### Which of the crystals that contain beryllium has the wanted mean nearest-neighbour distance

This entry searches 12 crystals that contain beryllium for one with a mean nearest-neighbour distance of 2.65 Å, within 0.04 Å. Each candidate is calculated in turn with PBE in VASP. For every candidate, the mean atomic mass is known in advance. Here it is:

```
candidate      structure  mean atomic mass (u)
BeTe           rock salt                 68.31
Be2CdHgSe4          P3m1                 80.86
BeF2            fluorite                 15.67
ZnBeS2              R-3m                 34.63
BeSiN2              P3m1                 16.28
BeFeNi2           P4/mmm                 45.56
BeO          zinc blende                 12.51
Mg2BeHg2Te5          R3m                109.68
ZnBeO2              P3m1                 26.60
Be3HgS4               Cm                 44.48
MgBe3O4               Cm                 14.42
BePbAs2              R3m                 91.51
```

The choice here is guided by earlier results for crystals that contain beryllium, where a higher mean atomic mass has mostly come with a larger mean nearest-neighbour distance.

The first crystal calculated is ZnBeS2. Its mean nearest-neighbour distance is 2.40 Å.

Since the result is below the target, a crystal with a higher mean atomic mass comes next. BeFeNi2, at 45.56 u, gives 2.32 Å.

BeFeNi2 breaks the rule of thumb, moving away from the target. So the mean atomic mass is only a rough guide, and the search goes on from here. To bring the value up, a crystal with a higher mean atomic mass is needed. BeTe, with a mean atomic mass of 68.31 u, gives 2.68 Å.

This is the crystal that was being looked for, so the search ends here.